# The biaxial strain in the (001) plane that gives SrRuO3 (I4/mcm) a chosen density

Runs with CHGNet 0.3.0 in the chgnet package determine the biaxial strain in the (001) plane at which SrRuO3 (I4/mcm) has a density of 6.357 g/cm³, within 0.010 g/cm³. Only the settings -1.5, 0, +1.5 and +3 % are available for this search.

A first run at 0 % returns 6.266 g/cm³.

The value so far is too low. Since stretching a crystal usually lowers its density, the search moves to -1.5 %, which gives 6.364 g/cm³.

This meets the target of 6.357 g/cm³ within the tolerance, so no further run follows.